The minimum direct gap of crystals of the CsCl type: finding a suitable crystal

Which of 10 crystals of the CsCl type has a minimum direct gap of 4.4 eV, within 0.1 eV? To answer this, we calculate the minimum direct gap of one candidate after another with PBEsol in VASP.

For each candidate, the formation energy has already been calculated. The table gives these values.

```
candidate  formation energy (eV/atom)
LiBr                            −1.41
RbCl                            −1.94
CsBr                            −1.90
RbBr                            −1.83
TlCl                            −0.96
RbI                             −1.62
CsI                             −1.70
CsCl                            −2.00
LiF                             −2.69
LiI                             −1.11
```

Among crystals of the CsCl type, a higher formation energy has mostly gone together with a smaller minimum direct gap in earlier results. We use this tendency to choose among the candidates.

Starting with RbCl, we obtain 5.0 eV.

This is too high, so a crystal with a higher formation energy is taken next: RbBr, with a formation energy of −1.83 eV/atom. It gives 4.2 eV.

Assuming a straight-line relation between the last two results, we arrive at a formation energy of about −1.86 eV/atom. Taking CsBr, at −1.90 eV/atom the nearest remaining, we find 4.4 eV.

The value is within the tolerance of the target, and this crystal is the one sought.